**A target ionisation energy among films with (11-20) faces**

Which of 15 films with (11-20) faces has an ionisation energy of 4.94 eV, within 0.05 eV? The ionisation energy is calculated with optB88-vdW in CP2K 2026.2 for one candidate at a time. Before these calculations, the structures were relaxed with another method, PBE.

The table below summarises the band gap of the candidates, known from earlier calculations.

| candidate | crystal structure | film | band gap (eV) |
|---|---|---|---|
| Al3Ga2SbAs4(11-20) | R3m | 8.2 Å | 1.048 |
| Ge2SnTeSe2(11-20) | P3m1 | 8.3 Å | 0.851 |
| HfAlN2F(11-20) | P-6m2 | 11.6 Å | 0.521 |
| Cd2TeSe(11-20) | P3m1 | 4.5 Å | 2.155 |
| Cu3AuSO(11-20) | R3m | 6.6 Å | 0.981 |
| SiGe3(11-20) | P3m1 | 8.0 Å, H-capped | 1.447 |
| Ge4SnC(11-20) | P3m1 | 7.8 Å | 0.171 |
| Al3As2P(11-20) | P3m1 | 4.0 Å | 2.175 |
| AlGa4As5(11-20) | R3m | 4.1 Å | 1.636 |
| Ga2PN(11-20) | P3m1 | 7.1 Å | 0.966 |
| B2PN(11-20) | P3m1 | 8.7 Å | 1.022 |
| AlGaIn2N4(11-20) | P3m1 | 8.4 Å | 0.732 |
| NaYS2(11-20) | R-3m | 8.0 Å | 2.466 |
| TiSiC2(11-20) | P6_3mc | 8.0 Å | 0.922 |
| Al4GaSbAs4(11-20) | R3m | 4.1 Å | 1.828 |

Since earlier results for films with (11-20) faces show a larger band gap mostly going with a higher ionisation energy, the candidates are chosen accordingly.

Calculated first, NaYS2(11-20) gives 5.29 eV. That is too high, so a crystal with a smaller band gap comes next: Cd2TeSe(11-20), whose band gap is 2.155 eV. It gives 5.86 eV. For Cd2TeSe(11-20), the result moved away from the target, against the rule of thumb, so the band gap is evidently not all that counts. The search goes on. With the result above the target, TiSiC2(11-20) is chosen for its smaller band gap of 0.922 eV. It gives 4.60 eV. On a straight line through the two latest results, the target lies near a band gap of 1.255 eV. Among the remaining candidates, SiGe3(11-20) (1.447 eV) is closest and yields 4.97 eV. Since this is within the tolerance of the target value, this crystal is the one that was looked for, found after four runs.